Which strain along [010] under uniaxial stress brings the minimum direct gap of Sc3Zn2Ga3CdO12 (Cm) to 2.17 eV? We accept results within 0.01 eV. Each run is done with GPAW at the PBE level. We did not relax the structures again here. They had already been relaxed with PBEsol. Only the settings -3, -2, -1 and 0 % are available for runs.

The first run, at 0 %, gives 2.26 eV. The opening run used one end of the settings. Its value is above what we want. Only the settings on one side can help now. With -2 %, the result is 2.20 eV. From a linear estimate, the target lies at about -3.0 %. We pick -3 %, the nearest available setting, and get 2.17 eV. That is close enough to 2.17 eV. We stop after three runs.